Target transverse strain of Zr2AlC (P6_3/mmc) and the corresponding strain along [0001] under uniaxial stress

A transverse strain of 0.238 %, within 0.040 %, was sought for Zr2AlC (P6_3/mmc) by varying the strain along [0001] under uniaxial stress. All runs were performed with SevenNet-0 in SevenNet. Runs are restricted to the settings -1, -0.5, +0.5 and +1 %.

A first run was made at +1 % and gave -0.383 %. The result up to this point was too low. This, together with the fact that a crystal that is stretched in one direction usually shrinks across it, led to +0.5 % being calculated next, and -0.192 % was obtained. A linear estimate from the last two runs places the target near -0.63 %. The run was made at -0.5 %, the closest setting available, and gave 0.218 %. With this, the target was reached to within the tolerance after three runs in total.